## Finding the biaxial strain in the (001) plane that gives Rb4GeS4 (P-43m) the wanted minimum direct gap

To find out at which biaxial strain in the (001) plane the minimum direct gap of Rb4GeS4 (P-43m) equals 2.232 eV within 0.010 eV, a series of PBEsol runs was made in GPAW. Keep in mind that results exist only at -4.5, -3, -1.5 and 0 %.

A first calculation at -1.5 % comes out at 2.269 eV.

That is too high, and one run doesn't show which way to go, so a second run follows at -3 %. It gives 2.336 eV.

A straight line through the last two runs reaches the target at about -0.7 %. The nearest available setting is 0 %, which gives 2.206 eV.

No setting hits the target of 2.232 eV. The results for -1.5 % and 0 %, which are neighbours, lie on either side of it, but neither is within the tolerance. The closer of the two is 0 %, with 2.206 eV. A straight line between the two results reaches the target at about -0.6 %.